To find an effective electron mass of 0.287 mₑ within 0.040 mₑ among 13 crystals that contain germanium, candidates are calculated one at a time with PBEsol in GPAW. Prior to these calculations, the structures were relaxed with r2SCAN. Earlier calculations give the following values of band gap for the candidates.

```
candidate,structure,band gap (eV)
ZrGeO4,P4/nbm,3.4
SiGe3O8,C2,3.8
ZnGeAsP,I2_12_12_1,0.8
Cd2GeSn2O8,C2/m,0.7
GeO2,P6_222,3.2
GeSnTeSe,R3m,0.4
BaHgGeSe4,Ama2,1.3
ScInSiGeO7,P1,3.2
ZnGeAsP,P-4,0.8
ZnGeP2,I-42d,1.1
Si5Ge7,R3,0.3
Si3GeO8,P3,5.1
NaAgGeS3,P2_1,1.4
```

Earlier results for crystals that contain germanium show that those with a larger band gap mostly have a larger effective electron mass, which guides the choice.

The first candidate, BaHgGeSe4, gives 0.466 mₑ.

Too high. The next candidate has a smaller band gap: GeSnTeSe, at 0.4 eV, gives 0.368 mₑ.

The value exceeds the target, so Si5Ge7, with a smaller band gap of 0.3 eV, comes next and gives 0.270 mₑ.

It is thus the crystal sought, identified after three runs.